Calculations with MS2 in VASP are carried out on 9 crystals of four elements, one at a time, to find one with an effective hole mass of 0.5 mₑ, within 0.1 mₑ. The geometries were taken from an earlier relaxation carried out with PBE. For all candidates, the band gap has already been calculated. The values are collected below.

```
candidate    structure  band gap (eV)
Sc2AlBiO6           R3           2.63
Mg2Zn5CdSe8        R3m           1.35
Ti2GePbO6         I4mm           1.97
LuTaPb2O6           R3           1.78
MgZnCd2Te4          Cm           1.34
AlInAsP             Pm           1.23
Mg4SiGeO8         P3m1           4.13
LaAl2BiO6        I-42m           2.57
ZrHf2TiO8         Cmm2           2.88
```

Previous calculations on crystals of four elements show a tendency for the effective hole mass to be larger when the band gap is larger. This tendency informs the choice of the next candidate. AlInAsP is taken as the first candidate. The calculated effective hole mass is 0.2 mₑ. The value lies below the target. The search therefore moves to Mg2Zn5CdSe8, whose band gap of 1.35 eV is larger, and obtains 0.5 mₑ. This crystal meets the criterion, and no further candidates need to be examined.